Screening crystals of space group P-3m1 for a target formation energy

The target was a formation energy of -0.971 eV/atom, within 0.030 eV/atom. The candidates were 12 crystals of space group P-3m1. I calculated one at a time, with PBE+D3(BJ) in GPAW 26.7.0. Here are the candidates with their known mean atomic masses:

| candidate | mean atomic mass (u) |
|---|---|
| GaSbBr | 90 |
| W2Te3Se | 138 |
| Mn2Sb2Te5 | 110 |
| Ti3Te2Se4 | 79 |
| WMoSe4 | 99 |
| NbWSe4 | 99 |
| NbSnSe4 | 88 |
| VMoS4 | 46 |
| TiSn2Te6 | 117 |
| Nb2TeS3 | 68 |
| SnTeSe | 108 |
| GaSbI | 106 |

Earlier results help here. For crystals of space group P-3m1, those with a higher mean atomic mass mostly show a higher formation energy. So the mean atomic mass guides the search.

The first candidate was TiSn2Te6. Its formation energy came out at -0.277 eV/atom. That is too high, so I picked a crystal with a lower mean atomic mass: Nb2TeS3, at 68 u. It gave -0.976 eV/atom. This one fits, so I stopped here.